**Finding the pressure that gives FeCoNi (I4mm) the lattice parameter c I want**

The question is at which pressure the lattice parameter c of FeCoNi (I4mm) reaches 10.630 Å, within 0.010 Å, and MACE-MPA-0 calculations in MACE are used to find it. The calculations can only be done at 0, 4, 8, 12 and 16 GPa, not at values in between.

At 0 GPa, the first result is 10.779 Å. The value so far is too high, and since pressure usually shortens the lattice parameters, the next setting to try is 4 GPa, which gives 10.706 Å. Following a linear estimate based on the last two runs, the target lies near 8.2 GPa. The nearest available choice, 8 GPa, gives 10.629 Å. The result is within the tolerance, which ends the search after three runs.